Searching films with (11-20) faces for a target electron affinity

An electron affinity of 3.85 eV is wanted, within 0.03 eV. The candidates are 10 films with (11-20) faces. Each is calculated in turn, with r2SCAN in the unnamed plane-wave code. For the structures, an earlier relaxation with PBEsol was used.

Values of band gap from earlier calculations are available for all candidates. They are shown here.

```
candidate           crystal structure    film  band gap (eV)
ZnS(11-20)                     P6_3mc   3.8 Å           3.52
AlInSbP(11-20)                    R3m  10.5 Å           0.54
SiGe2C(11-20)                    P3m1   7.0 Å           0.33
Cd2H2BrClO2(11-20)               P3m1   9.2 Å           3.25
Ga4InAs5(11-20)                   R3m   8.1 Å           1.29
In2SbAs(11-20)                    R3m   8.9 Å           1.05
AlAuTe2(11-20)                   P3m1   6.6 Å           0.59
GaAlAs2(11-20)                    R3m   6.0 Å           0.48
TaSiC2(11-20)                    P3m1   6.4 Å           0.29
AlAgS2(11-20)                    P3m1   8.7 Å           1.88
```

It has been found for films with (11-20) faces that, where the band gap is larger, the electron affinity is mostly smaller. This guides the search. For SiGe2C(11-20), taken first, an electron affinity of 4.34 eV is found. The result is too high. A larger band gap is therefore sought. Ga4InAs5(11-20) is chosen (1.29 eV), and it gives 3.91 eV. Too high a value is found. Next comes AlAgS2(11-20), whose band gap is larger, at 1.88 eV. The result is 4.14 eV. For AlAgS2(11-20), the value moved the wrong way. The band gap is therefore not the only factor. The search goes on. With the result too high, I selected Cd2H2BrClO2(11-20), which has a larger band gap of 3.25 eV. It yielded 3.86 eV. The target of 3.85 eV is met by this crystal. The search stops here.